**Finding the strain along [111] under uniaxial stress at which LaInCu2 (Heusler) reaches a target mean nearest-neighbour distance**

Target: a mean nearest-neighbour distance of 2.763 Å ± 0.009 Å for LaInCu2 (Heusler). Runs with PBEsol in the unnamed code vary the strain along [111] under uniaxial stress until the target is met. Runs are possible only at -4.5, -3, -1.5 and 0 %.

At 0 %, the first result is 2.934 Å. The current result is too high. It is known that stretching a crystal usually moves its atoms apart. This points to -3 %, which gives 2.814 Å. The linear estimate from the last two runs is about -4.3 %. We run at -4.5 %, the closest available setting, and get 2.762 Å. The value falls within the tolerance. No further run is needed.